This search looks for the biaxial strain in the (010) plane that brings the volume per atom of Mg3ZnO4 (Pmm2) to 11.061 Å³, with a tolerance of 0.020 Å³, using rigid-ion Morse calculations run in LAMMPS 22 Jul 2025. The calculations are restricted to the following settings: -1.5, -0.75, 0, +0.75 and +1.5 %.

A first calculation at 0 % gives a value of 11.159 Å³.

Because stretching a crystal usually gives it more volume, a result that is too high tells us which side of the range to try next. We therefore choose −1.5 % and obtain 10.945 Å³.

Based on a linear estimate through the last two runs, the target should lie at about −0.69 %. At −0.75 %, the nearest available setting, the result is 11.050 Å³.

Since this matches the target of 11.061 Å³ within the tolerance, no further runs are needed.